We wanted to find the biaxial strain in the (010) plane at which the density of CsRbBi2F8 (P2/m) came to 5.509 g/cm³, within 0.007 g/cm³, and answered this with CHGNet 0.3.0 calculations in the chgnet package. Runs could be carried out only at -1, -0.5, 0, +0.5 and +1 %, so the search was restricted to these settings.

We began at +0.5 % and obtained 5.541 g/cm³.

Given a value that was too high, and given that stretching a crystal usually lowers its density, the search moved to +1 %. The calculation returned 5.508 g/cm³.

With the result inside the tolerance around the target of 5.509 g/cm³, the search finished after two runs.